The question: at which biaxial strain in the (001) plane does the effective hole mass of MgNb2O6 (P4_2/mnm) reach 1.816 mₑ, within 0.005 mₑ? We answer it with PBEsol calculations in VASP. Only -1.5, -1, -0.5 and 0 % can be used as settings.

At 0 %, the first run gives 1.991 mₑ. The first run used the setting at one end of the range, and its value came out too high. Only settings on one side remain, so -0.5 % is next. It gives 1.866 mₑ. Right direction, too short a step. Next run: -1 %. Result: 1.831 mₑ. The value moved the right way. It is still short of the target. At -1.5 %, further on, it is 1.806 mₑ. The search ends without a match. The target of 1.816 mₑ falls between the results for -1.5 % and -1 %. These are neighbouring settings, but both miss the tolerance. We report -1.5 %, which gives 1.806 mₑ. Linear interpolation puts the target near -1.30 %.